Calculations with r2SCAN, run in VASP 6.6.1, are used here to find the pressure that brings the density of PbBiSbTe4 (I-4m2) to 7.419 g/cm³ within 0.030 g/cm³. The search is confined to 0, 1, 2, 3 and 4 GPa, as these are the only settings at which runs can be made.

At 0 GPa, the starting point, the result is 6.925 g/cm³. It is well established that pressure raises the density. Given that the current value is too low, 1 GPa is the natural next choice, and it yields 7.094 g/cm³.

By a linear estimate from the last two runs, the target lies near 2.9 GPa. The run at 3 GPa, the nearest setting available, gives 7.400 g/cm³. This lands close enough to the target of 7.419 g/cm³, and the search stops there.